The target is a minimum direct gap of 4.44 eV, within 0.20 eV, among 9 crystals of three elements. The minimum direct gap is obtained for one candidate at a time from HSE06 calculations in VASP 6.6.1. Prior to these calculations, all structures were relaxed with r2SCAN.

For all candidates, the mean atomic mass is available beforehand. The values are as follows.

```
candidate           mean atomic mass (u)
Si2BP (I-42d)                         24
MgSb2O6 (P4_2/mnm)                    40
K5Sr2Bi3 (I4/mmm)                    100
W2MoO9 (P4/mmm)                       51
Ge2PN3 (P2_1)                         36
GaInS3 (P6_3/mmc)                     56
MgTiO3 (R-3)                          24
Mg2SnO4 (Imma)                        33
Na3GaF6 (Fm-3m)                       25
```

Earlier results for crystals of three elements show that those with a higher mean atomic mass mostly have a smaller minimum direct gap. This guides the choice of candidates.

The first candidate is Na3GaF6, whose minimum direct gap comes out as 7.85 eV.

This is too high, so a crystal with a higher mean atomic mass is taken next: GaInS3, whose mean atomic mass is 56 u. It gives 0.90 eV.

A straight line through the last two results puts the target at a mean atomic mass of about 40 u. Of those left, MgSb2O6 comes nearest (40 u), and it gives 3.14 eV.

A straight line through the last two results puts the target at a mean atomic mass of about 31 u. Mg2SnO4 comes nearest among those left, at 33 u. It gives 4.48 eV.

The search is complete, since this crystal meets the target, 4.44 eV.